### The biaxial strain in the (010) plane at which FeSe2 (Pnnm) reaches a chosen mean nearest-neighbour distance

At which biaxial strain in the (010) plane does the mean nearest-neighbour distance of FeSe2 (Pnnm) come to 2.3636 Å, within 0.0006 Å? This is determined here with PBE calculations carried out in VASP. Runs can be carried out only at -1, 0, +1 and +2 %, so the answer has to be found among these settings.

The first calculation, at +1 %, gives 2.3719 Å. Stretching a crystal usually moves its atoms apart, as is known from physics. With the current value too high, this fixes the side on which the next setting lies, and 0 % was therefore run. Its result was 2.3687 Å. By a linear estimate from the two most recent runs, the target lies at about -1.6 %. The calculation at the nearest available setting, -1 %, gives 2.3633 Å. With this result the target of 2.3636 Å is met within the tolerance, and the search ends.